Task: find the pressure that brings the density of Sr2TiSnO6 (Fm-3m) to 5.77 g/cm³ (tolerance 0.01 g/cm³). Method: PBE, program: VASP. Runs can be carried out at 0, 1.5, 3, 4.5 and 6 GPa and at no other setting.

The first run, at 4.5 GPa, gives 5.72 g/cm³. The last result is too low, and pressure raises the density. Accordingly, 6 GPa is tried next. It yields 5.77 g/cm³. The result lies within the tolerance, and the search stops here, after two runs.